I looked for the strain along [110] under uniaxial stress at which BaSrScNbO6 (P4/nmm) has a density of 5.721 g/cm³, allowing 0.006 g/cm³ either way, and used PET-OMAD-S in UPET 0.3.1 for every run. The settings are limited to -3.6, -2.4, -1.2 and 0 %, so any run has to use one of them.

The search began at 0 %, with a result of 5.646 g/cm³.

At this point the result was too low. It is known that stretching a crystal usually lowers its density, and that told me which side to search on. The next setting was -2.4 %, with a result of 5.725 g/cm³.

Since this lies within the tolerance, no further runs were needed. The search took two runs in total.